For 14 crystals of space group Pmmm that contain ruthenium, the net spin moment per atom is not yet known. The crystal that reaches 0.214 μB, within 0.030 μB, is located by calculating the candidates successively with PBEsol in VASP 6.6.1. The table below gives, for each candidate, the mean nearest-neighbour distance obtained in earlier calculations.

```
candidate    mean nearest-neighbour distance (Å)
AlRhRu                                     2.502
Co3Ni2Ru                                   2.415
CoAgPtRu                                   2.676
CoNiPtRu                                   2.559
SrCaTiRuO6                                 2.081
TaAlCoRu                                   2.597
TaCoNiRu                                   2.609
NbCoAgRu                                   2.638
CoPdPtRu                                   2.649
MnRuO4                                     1.902
Ti2TaRuO8                                  1.966
Co3Ni2IrRu2                                2.512
Ba2NbRuO6                                  2.147
V3RuO8                                     1.892
```

Among crystals of space group Pmmm that contain ruthenium, a larger mean nearest-neighbour distance has generally gone together with a larger net spin moment per atom in earlier results, and the search makes use of this.

1. For TaAlCoRu, the first candidate, the calculation yields 0.161 μB.
2. Being too low, this result points to a crystal with a larger mean nearest-neighbour distance. The choice falls on CoPdPtRu (2.649 Å), which yields 0.625 μB.
3. On a linear estimate from the two most recent results, the target corresponds to a mean nearest-neighbour distance near 2.603 Å. The closest remaining candidate is TaCoNiRu, at 2.609 Å. Its result is 0.207 μB.

The search thus ends with this crystal, whose value matches the target of 0.214 μB within the tolerance.